For AlGa3O6 (R3), we search for the share of Ga replaced by Sc that gives a lattice parameter c of 13.669 Å, with a tolerance of 0.001 Å. The calculations use MACE-MPA-0 in MACE 0.3.16. The settings we are able to run are 0, 33.3, 66.7 and 100 %, and no others.

Starting at 100 %, we obtain 14.031 Å. The first run, at the outermost setting, gave a value that is too high. With that, the search can only move in one direction. Next comes 66.7 %, with a result of 13.672 Å. The last step went the right way but not far enough, so we go further, to 33.3 %. That gives 13.665 Å. The target of 13.669 Å lies between the results for the neighbouring settings 33.3 % and 66.7 %, but neither result is within the tolerance. The closer of the two is 66.7 %, with 13.672 Å. A straight line between the two results reaches 13.669 Å at about 52 %.